# Target density within a group of crystals of the CsCl type that contain zinc

Search over 11 crystals of the CsCl type that contain zinc for a density of 4.15 g/cm³, within 0.20 g/cm³. Method: PET-MAD-S 1.6. Program: UPET. One candidate per run. The table lists the mean atomic mass of all candidates, known beforehand.

```
candidate  mean atomic mass (u)
ZnNi                         62
LiZn                         36
ZnAg                         87
TiZn                         57
ZnPd                         86
YZn                          77
BaZn                        101
ZnAl                         46
ZnIn                         90
MgZn                         45
ZnAu                        131
```

The choice follows a trend seen in earlier results for crystals of the CsCl type that contain zinc. There, a higher mean atomic mass mostly means a higher density.

1. The search starts with ZnIn. The result is 7.40 g/cm³.
2. Above the target. A lower mean atomic mass is needed, so TiZn comes next, with 57 u. Its result is 6.14 g/cm³.
3. Too high. Next is a crystal with a lower mean atomic mass, LiZn at 36 u. Result: 4.20 g/cm³.

This is the one that was looked for, with the target of 4.15 g/cm³ met.